# Finding the pressure that gives MoC (P6_3/mmc) a target mean nearest-neighbour distance

At which pressure does the mean nearest-neighbour distance of MoC (P6_3/mmc) come to 2.1859 Å, within 0.0020 Å? Calculations with SCAN+rVV10 in VASP answer the question. A run is possible at 0, 4, 8 and 12 GPa, and at no setting in between or beyond.

The search begins at 0 GPa, which gives 2.1892 Å. Because the value is too high and pressure usually brings the atoms closer together, the search chooses 8 GPa next. That run returns 2.1744 Å. The target lies between the results at 0 GPa and 8 GPa, so the next run goes to 4 GPa, between them. It gives 2.1816 Å. No setting meets the target. The results at 0 GPa and 4 GPa, two neighbouring settings, bracket 2.1859 Å, but neither lies within the tolerance. The closest is 0 GPa, with 2.1892 Å, and a straight line between the two results reaches the target at about 1.7 GPa.